For TaNbN2 (P31m), the question was at which share of Nb replaced by V its lattice parameter a would equal 5.248 Å, to within 0.007 Å. Runs with PBE in SIESTA were made to answer it. Runs were possible at 0, 33.3, 66.7 and 100 % and at no intermediate or further settings.

Starting at 100 %, the first result was 5.107 Å.

At the outermost setting the value was too low. This left the settings on one side only, and of these 33.3 % was taken next. It gave 5.195 Å.

Continuing in the same direction as the last step, a run at 0 % gave 5.244 Å.

At 0 % the result, 5.244 Å, met the target, so no further runs were needed beyond these three runs.